## Thickness of a film with (100) faces required for a target electron affinity in TaVO5 (Pmn2_1)

This search determines the thickness of a film with (100) faces that gives TaVO5 (Pmn2_1) an electron affinity of 4.662 eV within 0.010 eV. Each run is an HSEsol calculation in the unnamed code. Geometries come from a prior relaxation with PBE. Results can be obtained for 3.8, 5.6, 7.5 and 9.4 Å, and for no setting in between or beyond.

The initial run is at 3.8 Å. It gives 4.389 eV. Starting from an extreme setting gave a value that is too low. That leaves settings on one side only, and the next run, with 5.6 Å, gives 4.538 eV. Continuing in the same direction, the next run is at 7.5 Å and yields 4.598 eV. Moving further in the same direction to 9.4 Å gives 4.667 eV. This meets the target within the tolerance. The search ends after four runs.